**Searching among crystals that contain selenium for a given volume per atom**

Among 12 crystals that contain selenium, we look for one whose volume per atom comes to 28.2 Å³, allowing 0.5 Å³. The volume per atom is obtained with CHGNet 0.3.0 in the chgnet package, candidate by candidate. The table below lists the mean atomic mass of each candidate, which is already known.

| candidate | mean atomic mass (u) |
|---|---|
| HgCdSe2 (P-4m2) | 118 |
| NbVSe4 (Cmmm) | 77 |
| ZnHg4Se5 (R3m) | 126 |
| ZnSeO4 (P2/c) | 35 |
| SrGa2Se4 (Cccm) | 78 |
| Cd2SeS (P3m1) | 84 |
| Ba2TeSe (P4/mmm) | 120 |
| Y2SeO2 (P-3m1) | 58 |
| Li2Se (antifluorite) | 31 |
| MnCu2SnSe4 (Amm2) | 77 |
| Cd8SeS7 (P2/m) | 75 |
| Ca2Zn2SeS3 (P3m1) | 48 |

Within crystals that contain selenium, earlier results show the volume per atom mostly rising as the mean atomic mass does, so that a higher mean atomic mass points to a larger volume per atom. This guides the selection.

For NbVSe4, the first candidate, the calculation gives 22.5 Å³. With the last value too low, Cd2SeS is taken next, as its mean atomic mass (84 u) is higher. The calculation yields 28.0 Å³. This crystal is the one sought, and the search ends after two runs.